Target: a minimum direct gap of 1.20 eV for CsAu (CsCl type), within 0.03 eV. Setting varied: pressure. Each run is calculated with LDA in PySCF. The crystal structures were relaxed beforehand with a different method, r2SCAN. Runs are available only at the following settings: 0, 1, 2 and 4 GPa.

Starting at 0 GPa, the run returns 1.53 eV.

With the first run at an end of the range and its value too high, only one direction is left to explore. The workflow continues with 2 GPa: 1.20 eV. This value is close enough to the target, and the search stops here.